Here we look for the pressure at which the density of MoTeO6 (Pmm2) equals 4.75 g/cm³, within 0.02 g/cm³, based on PET-OMat-S calculations in UPET. Runs are available only at the following settings: 0, 3, 6 and 12 GPa.

The search starts at 0 GPa, which gives 4.72 g/cm³.

The value so far is too low. Since pressure raises the density, the next setting to try is 3 GPa, and it gives 4.81 g/cm³. The search ends without a match. Settings 0 GPa and 3 GPa are neighbours, and the target of 4.75 g/cm³ falls between their results, yet both miss the tolerance. The nearer one is 0 GPa, which gives 4.72 g/cm³. Drawing a straight line between the two results puts 4.75 g/cm³ at roughly 1.0 GPa.